**Search of crystals that contain chromium for a given density**

Target: density of 5.870 g/cm³, tolerance 0.200 g/cm³, among 12 crystals that contain chromium. Density is computed per candidate, using rev-vdW-DF2 in VASP.

Candidates with their known mean atomic mass:

| candidate | mean atomic mass (u) |
|---|---|
| CrCl3 (R-3) | 40 |
| CrWO6 (P4/n) | 41 |
| HfCrTe2S2 (P2/m) | 92 |
| CrMoTe4 (P-6m2) | 110 |
| NbCrSe2S2 (P2/m) | 61 |
| CrCoS2Br2 (P2_1/m) | 56 |
| TiCrCl6 (R3) | 39 |
| CrWSe2S2 (P3m1) | 76 |
| CrPI (R3m) | 70 |
| CrSe2 (P6_3/mmc) | 70 |
| NbCr2WN2 (P4mm) | 68 |
| NbCrSe4 (Pmn2_1) | 77 |

Earlier results on crystals that contain chromium show a trend: where mean atomic mass is higher, density is mostly higher. Candidates are chosen with this in mind. First candidate: CrCoS2Br2. Density: 4.463 g/cm³. The result is below target, so CrPI, with a higher mean atomic mass of 70 u, is next. It gives 5.212 g/cm³. Straight-line estimate for mean atomic mass: 82 u. Of the remaining crystals, NbCrSe4 (77 u) comes closest. Result 5.970 g/cm³. This crystal meets the target within tolerance. The search stops here.